For ScInO3 (R3c), we look for the pressure at which the density comes to 5.74 g/cm³, allowing a deviation of 0.02 g/cm³. Each run uses MACE-MPA-0+D3(BJ) in MACE. Calculations are available only at the following settings: 0, 3, 6, 9 and 12 GPa.

At 0 GPa, the first result is 5.57 g/cm³.

The value so far is too low. Because pressure raises the density, the next setting should lie on the side this indicates, so we try 3 GPa. It gives 5.66 g/cm³.

Drawing a straight line through the last two points gives an estimate of about 5.7 GPa. We run the nearest setting, 6 GPa, and get 5.75 g/cm³.

With this result inside the tolerance, the search ends after three runs.

All of the runs discussed in the steps above are summarised in the table that follows, in the order they were made.

| pressure (GPa) | density (g/cm³) |
|---|---|
| 0 | 5.57 |
| 3 | 5.66 |
| 6 | 5.75 |